### Tuning the band gap of GaAl3N4 (P-43m) by shear strain between [001] and [110]

The aim is to find the shear strain between [001] and [110] that gives GaAl3N4 (P-43m) a band gap of 3.016 eV, to within 0.020 eV. Runs with PBEsol in Quantum ESPRESSO 7.5 settle the question. Runs are available only at the following settings: 0, +1.8, +3.6 and +5.4 %.

A first run at 0 % yields 3.317 eV. A first run at the edge of the range gave too high a value. There is nothing further out to try, so the search moves inward to +3.6 %, which yields 3.131 eV. The last two runs, joined by a straight line, give an estimate of about +5.8 %. The next run therefore goes to +5.4 %, the nearest available setting, giving 3.010 eV. This result is close enough to the target of 3.016 eV, and the search stops after three runs.